# The biaxial strain in the (001) plane at which Al2Ga2As3P (P-4m2) reaches a chosen minimum direct gap

The minimum direct gap of Al2Ga2As3P (P-4m2) depends on the biaxial strain in the (001) plane, and the task is to find the setting at which it equals 1.875 eV within 0.003 eV. All calculations use G0W0@PBE in VASP 6.6.1. Before these calculations, the structures were relaxed with a different method, r2SCAN. Runs can be carried out only at -1, -0.5, 0, +0.5 and +1 %, so the answer has to be found among these settings.

The first calculation, at 0 %, gives 1.862 eV.

The result so far is too low, but with only one point the direction of change is not yet known. A second run at -1 % gives 1.881 eV.

Drawing a straight line through the last two runs places the target near -0.68 %. The closest setting that can be used is -0.5 %, and there the result is 1.873 eV.

This is within the tolerance, and the search ends here after three runs.